Setting the volume per atom of Al2Cu (I4/mcm) through the share of Al replaced by Sn

The target is a volume per atom of 14.88 Å³ for Al2Cu (I4/mcm), with a tolerance of 0.30 Å³. The share of Al replaced by Sn is varied between runs, each calculated with optB86b-vdW in VASP 6.6.1. At settings other than 0, 25, 50, 75 and 100 %, no runs could be done.

The first run, at 75 %, gives 19.47 Å³. This value is too high. Since a single run does not indicate in which direction to proceed, a second run is made at 100 %. It gives 21.03 Å³. Drawing a straight line through the two most recent results gives an estimate of about 1 %. At the nearest available setting, 0 %, the value is 14.75 Å³. This lies within the tolerance, and the search ends after three runs.